For Ni3Te2 (P2_1/m), the biaxial strain in the (001) plane is varied until the density reaches 8.47 g/cm³ within 0.01 g/cm³. Each run is a PBEsol calculation in VASP. At present, the runs are limited to -0.5, 0, +0.5 and +1 %.

A first calculation at 0 % yields 8.57 g/cm³.

It is known that stretching a crystal usually lowers its density. With the current value too high, the next setting is +0.5 %, and it gives 8.52 g/cm³.

A linear estimate from the previous two runs gives about +1.00 %. Next comes +1 %, the nearest available setting, with 8.47 g/cm³.

That result is close enough to 8.47 g/cm³, and the search stops after three runs.

For reference, the runs described above appear in the following table in the sequence in which they were performed.

| strain (%) | density (g/cm³) |
|---|---|
| 0 | 8.57 |
| 0.5 | 8.52 |
| 1 | 8.47 |